Selecting from crystals that contain sulfur by band gap

Using mTASK in VASP 6.6.1, we calculate the band gap of 14 crystals that contain sulfur one at a time until one comes to 2.583 eV, within 0.200 eV. The crystal structures had been relaxed beforehand with a different method, PBEsol. As a guide, the following table lists the mean atomic mass of each candidate, which is known beforehand.

```
candidate           mean atomic mass (u)
ZnS (P6_3/mmc)                     48.72
ZnAlPS (R3m)                       38.85
AgGaS2 (I-42d)                     60.43
Mg2Zn3CdS6 (P31m)                  45.79
Zn3Al3As2PS3 (Cm)                  46.17
K6SeS2 (I4/mmm)                    41.96
Ga2AgAuS4 (P222_1)                 71.57
LaNbS4 (C2/c)                      60.01
BaS3 (P-42_1m)                     58.38
Na6SeS2 (I4/mmm)                   31.23
Li6SeS2 (I4/mmm)                   20.53
ZnAu2SiS4 (I-4)                    76.96
GaAuS2 (I-42d)                     82.70
InAgS2 (R-3m)                      71.70
```

In earlier results for crystals that contain sulfur, candidates with a higher mean atomic mass have mostly had a smaller band gap, which points the search in a useful direction. We calculate AgGaS2 first and obtain 2.260 eV. The result lies below the target. We therefore move to BaS3, with a lower mean atomic mass of 58.38 u, and obtain 2.589 eV. The search is therefore over: this crystal meets the requirement.